The pressure is varied until the lattice parameter a of C (diamond) comes to 3.534 Å, within 0.002 Å. The runs use non-SCC DFTB in DFTB+ 25.1. Runs can only be done at 0, 5, 10, 15 and 20 GPa.

The first run, at 20 GPa, gives 3.524 Å. The current result is too low, and pressure usually shortens the lattice parameters. The search therefore continues with 10 GPa, which gives 3.545 Å. A straight line through the last two runs reaches the target at about 15.2 GPa. The nearest available setting is 15 GPa, which gives 3.535 Å. This result is close enough to the target, so no further run is needed.